**Selecting among crystals that contain yttrium by maximum zone-centre phonon frequency without LO shift**

The aim is to find, among 9 crystals that contain yttrium, a crystal whose maximum zone-centre phonon frequency without LO shift comes to 523.72 cm⁻¹ within 5.00 cm⁻¹. The maximum zone-centre phonon frequency without LO shift of one candidate at a time is calculated with PET-OMat-S in UPET. For every candidate, the mean atomic mass is known in advance and is listed in the following table.

| candidate | mean atomic mass (u) |
|---|---|
| Y3Sc4GaN8 (Pmmm) | 39.27 |
| YNbN2 (P6_3/mmc) | 52.46 |
| YSc2In2N5 (I4mm) | 47.85 |
| Y3Sc2Al2N7 (R3m) | 36.33 |
| YSc2InN4 (P1) | 43.71 |
| YGaN2 (P-6m2) | 46.66 |
| YMgPt (P-62m) | 102.76 |
| YIn7N8 (P4/mmm) | 62.79 |
| YSc4GaN6 (P4mm) | 35.21 |

Since earlier results for crystals that contain yttrium show that those with a higher mean atomic mass mostly have a lower maximum zone-centre phonon frequency without LO shift, the mean atomic mass served as a guide in choosing the next candidate.

1. The first candidate is Y3Sc4GaN8, which gives 654.94 cm⁻¹.
2. Being above the target, this calls for a higher mean atomic mass. The next candidate is therefore YIn7N8, whose mean atomic mass of 62.79 u leads to 521.99 cm⁻¹.

With this the search ended, since this crystal meets the target of 523.72 cm⁻¹, after two runs in total.